## Screening crystals of space group C222 by volume per atom

This search goes through 9 crystals of space group C222 to find one with a volume per atom of 14.844 Å³ within 0.500 Å³. Candidates are calculated one by one using WC in SIESTA. Before starting, here is the mean atomic mass of every candidate, taken as known.

| candidate | mean atomic mass (u) |
|---|---|
| In6AsP5 | 76.6 |
| W2MoSi6 | 70.2 |
| GeC2O6 | 21.4 |
| Al6AsP5 | 32.6 |
| Hg3Te2Se | 156.0 |
| Si2GeO6 | 25.0 |
| Ga6AsP5 | 54.0 |
| CuAuSn8 | 121.0 |
| Zr3HfO8 | 48.3 |

Earlier results for crystals of space group C222 show that those with a higher mean atomic mass mostly have a larger volume per atom. We use this to guide the choice.

1. The first candidate is Ga6AsP5, and its volume per atom comes out as 20.975 Å³.
2. We are above the target. The next crystal, GeC2O6, has a lower mean atomic mass (21.4 u) and gives 10.584 Å³.
3. The last two results give a linear estimate of about 34.8 u for the mean atomic mass. Of the crystals still left, Al6AsP5 is closest at 32.6 u. Its result is 21.175 Å³.
4. Fitting a straight line to the last two results gives a mean atomic mass of about 25.9 u. The best match left is Si2GeO6 (25.0 u), which comes out at 14.664 Å³.

Si2GeO6 meets the target with 14.664 Å³, after four runs.